This section shows how to search a set of 15 crystals that contain tellurium for a band gap of 0.913 eV, within 0.040 eV. The band gap of each candidate is calculated in turn with LDA in GPAW 26.7.0. The crystal structures used here had previously been relaxed with PBEsol. For every candidate the mean atomic mass is already known, as listed in the following table.

```json
[
  {"candidate": "Ge3Sn2Te4Se", "structure": "Cm", "mean atomic mass (u)": 104.47},
  {"candidate": "MgZnHg6Te6SeS", "structure": "R3m", "mean atomic mass (u)": 135.62},
  {"candidate": "NbBi2Te3", "structure": "P-3m1", "mean atomic mass (u)": 148.94},
  {"candidate": "MgHgTeSe", "structure": "Pmm2", "mean atomic mass (u)": 107.87},
  {"candidate": "Ge3SnTe4", "structure": "R3m", "mean atomic mass (u)": 105.88},
  {"candidate": "Zn4Te3Se", "structure": "P-4m2", "mean atomic mass (u)": 90.41},
  {"candidate": "Hg3Te2Se", "structure": "P3m1", "mean atomic mass (u)": 155.99},
  {"candidate": "Pb4Te2SeS", "structure": "C2/m", "mean atomic mass (u)": 149.38},
  {"candidate": "MoTeO6", "structure": "P4/mbm", "mean atomic mass (u)": 39.94},
  {"candidate": "Zn3Te2Se", "structure": "I-4m2", "mean atomic mass (u)": 88.39},
  {"candidate": "MgZn3Hg2Te6", "structure": "Cm", "mean atomic mass (u)": 115.60},
  {"candidate": "InAgTeS", "structure": "R3m", "mean atomic mass (u)": 95.59},
  {"candidate": "ZnTe", "structure": "P6_3mc", "mean atomic mass (u)": 96.49},
  {"candidate": "SnPbTeSe", "structure": "P4/mmm", "mean atomic mass (u)": 133.12},
  {"candidate": "Hg4Te3Se", "structure": "Pmm2", "mean atomic mass (u)": 158.02}
]
```

Among crystals that contain tellurium, a higher mean atomic mass has mostly gone together with a smaller band gap in earlier results. This helps us decide which candidate to try next.

1. To begin with, we calculate Hg4Te3Se and find a band gap of 0.000 eV.
2. The result lies below the target. We therefore turn to Zn3Te2Se, which has a lower mean atomic mass of 88.39 u, and obtain 0.908 eV.

Since the value lies within the tolerance, this is the crystal we set out to find. In total the search required two runs.